Using VASP 6.6.1 with r2SCAN, runs at several values of the strain along [001] under uniaxial stress are made until the volume per atom of InSe (I4/mcm) is within 0.02 Å³ of 28.33 Å³. Runs are available only at the following settings: -3, -2, -1 and 0 %.

Starting at -2 %, the calculation gives 28.07 Å³. At this point the value is too low. We know that stretching a crystal usually gives it more volume. Following that, the next choice is 0 %, and the result is 28.32 Å³. The result lies within the tolerance, and the search is finished.